### Search over thickness of a film with (111) faces for a chosen minimum direct gap of Rb2TiCl6 (Fm-3m)

The target is a minimum direct gap of 2.177 eV for Rb2TiCl6 (Fm-3m), with a tolerance of 0.007 eV. The setting varied is the thickness of a film with (111) faces. Each run uses PBEsol in GPAW. Calculations are available only at 5.7, 11.4, 17.1 and 22.8 Å.

At 11.4 Å, the first run gives 2.234 eV. This value is too high. One run does not show which way to go. A second run is therefore made at 5.7 Å. It gives 2.307 eV. The last change increased the distance to the target. The search switches to 22.8 Å. The result is 2.175 eV. The target of 2.177 eV is reached within the tolerance. The search ends after three runs.